**Matching a wanted formation energy within crystals that contain nitrogen**

Among 13 crystals that contain nitrogen, one with a formation energy of -0.36 eV/atom, within 0.04 eV/atom, is sought. Candidates are calculated one at a time with PET-OMat-S in UPET. Earlier calculations give the following values of mean nearest-neighbour distance for the candidates:

```
candidate     structure  mean nearest-neighbour distance (Å)
Zn2SiGeN4            Pc                                1.847
Nb3CN2             Immm                                2.187
Ta3NbN4            C2/m                                2.214
AlSiCN             P3m1                                1.859
TaNb2N3             R32                                2.238
Zn4Si2GeSnN8         P1                                1.858
TaN           rock salt                                2.209
Zr2TaN3           P-3m1                                2.249
Mo2N           P6_3/mmc                                2.169
ZnSnN2           Pca2_1                                2.049
Zr4C3N             R-3m                                2.322
AlIn3N4            P3m1                                2.070
SrMgTa2N4         I-4m2                                2.189
```

For crystals that contain nitrogen, earlier results link a larger mean nearest-neighbour distance mostly to a lower formation energy. The search uses this to choose candidates. Nb3CN2 comes first and gives -0.83 eV/atom. Since the value is too low, the search moves to a smaller mean nearest-neighbour distance: ZnSnN2 (2.049 Å), giving 0.05 eV/atom. A linear estimate from the last two results places the target near a mean nearest-neighbour distance of 2.113 Å. The closest remaining candidate is AlIn3N4, at 2.070 Å, giving -0.25 eV/atom. Since the value is too high, the search moves to a larger mean nearest-neighbour distance: Mo2N (2.169 Å), giving -0.34 eV/atom. The result is within the tolerance, and this crystal is the one sought.